**Searching among crystals of space group C2/m for a given mean nearest-neighbour distance**

This search looked for a crystal among 10 crystals of space group C2/m with a mean nearest-neighbour distance of 1.829 Å, within 0.030 Å. The mean nearest-neighbour distance was computed one candidate at a time, with vdW-DF-C09 in SIESTA.

The following table lists the candidates with their mean atomic mass, which did not need to be calculated.

\begin{tabular}{lr}
\hline
candidate & mean atomic mass (u) \\
\hline
ZrHf2Te2S4 & 92.40 \\
Ca3V2O8 & 26.93 \\
MgCdH4O4 & 20.47 \\
CdSn3S4 & 74.60 \\
CdSn3Se4 & 98.05 \\
Ga4Ni3 & 65.00 \\
Hf2Al2O7 & 47.54 \\
LuNbO4 & 55.31 \\
CdSn3O4 & 66.57 \\
Sr2HfRuO6 & 55.08 \\
\hline
\end{tabular}

Earlier results for crystals of space group C2/m showed that those with a higher mean atomic mass mostly had a larger mean nearest-neighbour distance, and this was used to guide the choice of candidates.

The first calculation was for LuNbO4, and the result was 1.965 Å.

Because the result was too high, the search turned to a lower mean atomic mass. Hf2Al2O7, with a mean atomic mass of 47.54 u, gave 1.831 Å.

This identified the crystal that had been sought, so no more candidates were checked.